### Locating a required minimum direct gap among crystals that contain boron

Among 13 crystals that contain boron, a crystal with a minimum direct gap of 0.81 eV, within 0.06 eV, is sought. Candidates are calculated one after another with r2SCAN, using VASP 6.6.1.

Values of the formation energy from earlier calculations are available for all candidates and are collected below.

| candidate | formation energy (eV/atom) |
|---|---|
| InBP2 (R3m) | 0.070 |
| LiBC (P6_3/mmc) | -0.508 |
| Zn2AgBO4 (I-42m) | -1.661 |
| GaB2SbAs2 (I-4m2) | 0.064 |
| Al2GaB2As5 (Imm2) | -0.211 |
| InBN2 (I-42d) | -0.405 |
| AlGa2BP4 (Cm) | -0.419 |
| Ga5BAs6 (P3m1) | -0.289 |
| B5Sb2P3 (R3m) | 0.002 |
| B2SbAs (Pmm2) | 0.172 |
| FeB2 (Pnma) | -0.134 |
| Y3Sc2BN6 (Cm) | -1.571 |
| B3P2N (Imm2) | -0.428 |

Earlier results show a trend for crystals that contain boron: those with a higher formation energy mostly have a smaller minimum direct gap. Candidates are chosen with this in mind. The first crystal taken up is B3P2N, and its minimum direct gap is found to be 1.39 eV. Because the result lies above the target, the choice falls on a crystal with a higher formation energy, namely InBP2 (0.070 eV/atom). The calculated value is 0.47 eV. From the last two results, a straight line gives a formation energy of about -0.114 eV/atom as the estimate for the target. The candidate closest to it among those remaining is FeB2 (-0.134 eV/atom), for which the calculation gives 0.78 eV. This lies within the tolerance, and the crystal is accordingly the one being looked for.